The aim is to find the biaxial strain in the (001) plane at which the band gap of InHF2 (P4/mmm) reaches 0.781 eV, within 0.010 eV. Calculations with PBE in Quantum ESPRESSO 7.5 answer this. Only the settings -1.5, 0, +1.5 and +3 % were available for the runs.

Run one is at 0 %, with a result of 0.954 eV. The value exceeds the target. A second run at -1.5 % is needed to find the direction. It yields 1.047 eV.

By a linear estimate, the target lies at roughly +2.8 %. The run is made at +3 %, the nearest available setting. It returns 0.777 eV. The result is within the tolerance. No further runs are needed.